Choosing the biaxial strain in its plane at which NbWSe2S2 (single layer) attains a required density of states near the Fermi level

For NbWSe2S2 (single layer), which biaxial strain in its plane gives a density of states near the Fermi level of 0.798 states/eV per atom, within 0.010 states/eV per atom? We answer this with calculations in tblite, using GFN1-xTB. Only the settings 0, +1.5, +3 and +4.5 % are available for calculation.

Starting at +3 %, we obtain 0.871 states/eV per atom. This is above the target. With only one result, the direction is not yet known, so a second run at +4.5 % is needed. It yields 0.945 states/eV per atom.

From the last two runs, a linear estimate places the target near +1.5 %. The run at +1.5 %, the nearest available, yields 0.799 states/eV per atom. This is within the tolerance of the target, and the search is complete.